## Screening crystals of space group Cm by shear modulus

We search 9 crystals of space group Cm for a shear modulus of 138 GPa, within 5 GPa, calculating one candidate at a time with PET-MAD-S 1.6 in UPET.

The table lists the volume per atom of every candidate, taken from earlier calculations.

```
candidate	volume per atom (Å³)
ZrHfTi2N4	10.810
TiNbCN	10.492
Ba2MgInSiGe	30.904
Si4Ge5Sn2C	21.347
Zn2Cd2HgS5	22.983
HfTa2Nb4N7	10.957
Al2In4As5N	23.863
Mg3ZnCd2Se3S3	24.648
Zn3Te2S	25.308
```

Earlier results on crystals of space group Cm point to a trend: where the volume per atom is larger, the shear modulus is mostly lower. This trend guides the choice.

1. For Zn3Te2S, our first candidate, the shear modulus is 26 GPa.
2. That is too low, so we turn to a crystal with a smaller volume per atom: TiNbCN, with 10.492 Å³. It gives 155 GPa.
3. Joining the last two results with a straight line, we expect the target near a volume per atom of 12.444 Å³. The nearest candidate left is HfTa2Nb4N7, with 10.957 Å³. It yields 125 GPa.
4. Since the value lies below the target, we move to a smaller volume per atom and take ZrHfTi2N4, at 10.810 Å³. It yields 141 GPa.

This crystal meets the requirement, and we end the search.